Which of the films with (0001) faces has the electron affinity we want

We're looking through 9 films with (0001) faces for an electron affinity of 1.7 eV, with a tolerance of 0.2 eV. The electron affinity of each candidate is calculated with PBEsol in the unnamed plane-wave code as we go.

We can write down the band gap for each candidate, since earlier calculations already give it:

```json
[
  {"candidate": "La2O3(0001)", "crystal structure": "P-3m1", "film": "6.0 Å", "band gap (eV)": 3.925},
  {"candidate": "Sc2O3(0001)", "crystal structure": "P-3m1", "film": "22.2 Å", "band gap (eV)": 3.599},
  {"candidate": "GeO2(0001)", "crystal structure": "P3_121", "film": "9.5 Å", "band gap (eV)": 3.518},
  {"candidate": "SiGe(0001)", "crystal structure": "R-3m", "film": "19.2 Å, H-capped", "band gap (eV)": 0.703},
  {"candidate": "TiZnO3(0001)", "crystal structure": "R-3", "film": "18.4 Å", "band gap (eV)": 3.127},
  {"candidate": "Sn3N4(0001)", "crystal structure": "P6_3/m", "film": "3.4 Å", "band gap (eV)": 1.236},
  {"candidate": "Gd2SeO2(0001)", "crystal structure": "–", "film": "12 Å, Se at the surface", "band gap (eV)": 0.732},
  {"candidate": "LaOF(0001)", "crystal structure": "R-3m", "film": "20.1 Å", "band gap (eV)": 4.038},
  {"candidate": "SnO2(0001)", "crystal structure": "P3_121", "film": "12.5 Å", "band gap (eV)": 1.539}
]
```

We can lean on earlier results here. For films with (0001) faces, a larger band gap mostly comes with a smaller electron affinity.

First up is Sc2O3(0001), at 3.3 eV. The result exceeds the target, and the search turns to a larger band gap. The choice is LaOF(0001), at 4.038 eV, which yields 1.6 eV. Here we have it: this crystal is the one we wanted.